Target: a formation energy of -0.194 eV/atom, within 0.030 eV/atom. The candidates are 12 crystals that contain mercury. Their formation energy is calculated one by one with WC in Quantum ESPRESSO 7.5.

For all candidates, the mean atomic mass is known in advance. The values follow.

```
candidate           mean atomic mass (u)
HgTe (P3_221)                     164.09
MgCdHgS3 (P3m1)                    72.25
MgHg3Te4 (P-43m)                  142.06
HgCdSe2 (P3m1)                    117.74
MgHgSe2 (P3m1)                     95.71
Hg3TeS2 (P3m1)                    132.25
MgZnHgS3 (P3m1)                    64.41
ZnHg3Te4 (P-43m)                  147.19
KGaHg2 (F-43m)                    127.50
HgTe (zinc blende)                164.09
Hg3PbTe4 (P-43m)                  164.92
HgPbSe2 (P3m1)                    141.43
```

Among crystals that contain mercury, a higher mean atomic mass mostly goes with a higher formation energy. Earlier results show this. The choice of candidate follows from it. A first calculation for HgCdSe2 gives -0.361 eV/atom. This lies below the target. The search moves to a higher mean atomic mass. The candidate is HgPbSe2 (141.43 u), and it gives -0.209 eV/atom. That is the crystal looked for. No further candidates are needed.